At which biaxial strain in the (11-20) plane does the band gap of Ga2O3 (R-3c) reach 2.323 eV, within 0.007 eV? Calculations with AM05 in SIESTA answer this. Before these calculations, the structures were relaxed with another method, PBE. Runs could be performed at -1.5, -1, -0.5 and 0 % and at no other settings.

The search begins at 0 %, which gives 2.223 eV. With the first run placed at the extreme end of the range and its result too low, the search could only move in one direction. -1 % was therefore tried next, giving 2.323 eV. Since this is within the tolerance of the target value, the search was complete after two runs.